For WMo3Te4Se4 (Imm2) I wanted the biaxial strain in the (010) plane at which the effective electron mass reaches 0.591 mₑ, within 0.005 mₑ. I searched for it with rVV10 calculations in the unnamed code. The available settings are 0, +0.75, +1.5 and +2.25 %. No runs are possible between or beyond these values.

I started at 0 %, which gave 0.562 mₑ. My first run used a setting at one end of the available range, and its value was already too low. That left only the settings on one side, so I ran +0.75 % next, which gave 0.592 mₑ. Since this lies within the tolerance, no further runs were needed. The search took two runs in total. Between the runs, an interpolation puts the exact value of 0.591 mₑ at about +0.725 %.